**Searching crystals that contain carbon for a given density**

This search goes through 12 crystals that contain carbon for a density of 2.7 g/cm³, within 0.2 g/cm³. PBE calculations in VASP treat one candidate at a time. Each candidate's mean atomic mass, known beforehand, is given below.

| candidate | structure | mean atomic mass (u) |
|---|---|---|
| YTl2OsC6N6 | Fm-3m | 52.75 |
| HfC5 | P-6m2 | 39.76 |
| B2C | P6/mmm | 11.21 |
| MgSc2C2 | P-3m1 | 27.65 |
| Ti3AlC2 | P6_3/mmc | 32.43 |
| Ti2C | rutile | 35.91 |
| TaC5 | I4/mmm | 40.17 |
| Hf2C5 | Pmmm | 59.58 |
| ZrC | WC type | 51.62 |
| B3C2 | Pn-3m | 11.29 |
| CrC2 | I4/mmm | 25.34 |
| TaC2 | I4/mmm | 68.32 |

Earlier results for crystals that contain carbon suggest that a higher mean atomic mass usually comes with a higher density. The search uses this.

Starting with TaC5 gives 7.3 g/cm³. The last result is too high. A lower mean atomic mass points to B2C (11.21 u), which gives 2.6 g/cm³. This crystal meets the target of 2.7 g/cm³, and the search ends after two runs.